The question was which pressure gave Ca2TaBiO6 (I4/m) a minimum direct gap of 2.512 eV, within 0.008 eV. It was answered with calculations using PBE in VASP 6.6.1. The set of settings at which runs could be made was restricted to 0, 2.5, 5 and 10 GPa.

Starting at 0 GPa, the calculated value was 2.534 eV. A value that was too high came from the first run, which had used the setting at the end of the range. The search therefore continued with 2.5 GPa on the only side left, and this run gave 2.492 eV. The search ended without a setting that met the tolerance. The target of 2.512 eV lay between the results for the neighbouring settings 0 GPa and 2.5 GPa, but neither was close enough. The closer of the two was 2.5 GPa, with 2.492 eV. A straight line between the two results reached the target at about 1.3 GPa.